To find which of 10 crystals that contain aluminium has a band gap of 1.064 eV within 0.100 eV, calculations with vdW-DF in SIESTA were carried out candidate by candidate. Prior to these calculations, the structures were relaxed with r2SCAN. The mean atomic mass of each candidate is already known and is listed below.

| candidate | mean atomic mass (u) |
|---|---|
| HfZn3AlGa2 (C2/m) | 77.3 |
| Ti2AlCu (P2_1/m) | 46.6 |
| TaNbAl12Mo2 (Pmmm) | 49.3 |
| AlAu2 (P6_3/mmc) | 140.3 |
| AlCo2 (P-3m1) | 48.3 |
| Al4GaN5 (R-3m) | 24.8 |
| AlGa4As4P (Imm2) | 63.7 |
| ScAlN2 (P4/nmm) | 25.0 |
| Al2O3 (R-3c) | 20.4 |
| NbAlO4 (P2/c) | 30.6 |

For crystals that contain aluminium, earlier results indicate that the band gap is mostly smaller where the mean atomic mass is higher. This was taken into account when the candidates were chosen.

The calculation for HfZn3AlGa2, taken first, gave 0.000 eV. This result is too low, so a candidate with a lower mean atomic mass was taken next: AlGa4As4P, with a mean atomic mass of 63.7 u. It gave 1.099 eV. The search was accordingly concluded, this crystal being the one that was looked for.